Setting the lattice parameter c of CaGaGeH (P3m1) through the choice of share of Ca replaced by Sr

Question: at which share of Ca replaced by Sr does the lattice parameter c of CaGaGeH (P3m1) reach 4.66 Å, within 0.01 Å? We answer it with calculations using SevenNet-0+D3(BJ) in SevenNet 0.13.0. The available settings are 0, 33.3, 66.7 and 100 %. There are no runs at any other setting.

Starting point: 100 %, which gives 4.84 Å.

Too high at an extreme setting means the search can only move one way. The next run uses 33.3 % and returns 4.72 Å.

Right direction, too short a step. So we go on to 0 %, which gives 4.66 Å.

This lies within the tolerance of the target, and the search is done.